# On the biaxial strain in the (010) plane required for a chosen density in Mo2SeS3 (Pmn2_1)

We determine the biaxial strain in the (010) plane at which the density of Mo2SeS3 (Pmn2_1) reaches 5.96 g/cm³ to within 0.03 g/cm³, using PBE+D3(BJ) calculations in VASP 6.6.1. No settings other than -3, -1.5, 0, +1.5 and +3 % were included in the calculations.

The first calculation, at 0 %, gives 5.67 g/cm³. The result to date is too low. It is established that stretching a crystal usually lowers its density, so the search continues with -3 %, for which a value of 5.96 g/cm³ is obtained. The search is complete: -3 % gives 5.96 g/cm³, meeting the target after two runs.